The question is which of 13 crystals that contain magnesium has a minimum direct gap of 2.464 eV to within 0.100 eV. The minimum direct gap is obtained candidate by candidate from LDA calculations in Elk. The crystal structures had been relaxed beforehand with a different method, PBEsol. For each candidate, the mean atomic mass is known in advance, as the following table shows.

```
candidate     structure  mean atomic mass (u)
MgGeSeS             R3m                  52.0
Mg3HgSe2S2         P3m1                  61.9
Ca2MgS3            Immm                  33.4
CaMgAsI            Pmm2                  66.6
MgSe        zinc blende                  51.6
MgCd2Se3           P3m1                  81.0
BaMg2Bi2          P-3m1                 120.8
Mg3Cd3P4          P-42m                  53.4
Mg2AsI              R3m                  62.6
MgTe           wurtzite                  76.0
Mg2SeS           P4/mmm                  39.9
MgO            P6_3/mmc                  20.2
MgZnO2           P4/mmm                  30.4
```

Since earlier results for crystals that contain magnesium show that a higher mean atomic mass mostly comes with a smaller minimum direct gap, we choose the next candidate with this in mind.

1. MgGeSeS is calculated first, and its minimum direct gap is 1.072 eV.
2. That is too low, so the next candidate should have a lower mean atomic mass: MgO, with 20.2 u, which gives 3.287 eV.
3. On a straight line through the last two points, the target corresponds to a mean atomic mass of about 32.0 u. We therefore take Ca2MgS3, whose mean atomic mass of 33.4 u is the closest left, and obtain 2.987 eV.
4. The value is too high. A higher mean atomic mass should help, so we take MgSe, whose mean atomic mass is 51.6 u, and obtain 2.406 eV.

The search is thus finished after four runs, since this crystal is the one we set out to find.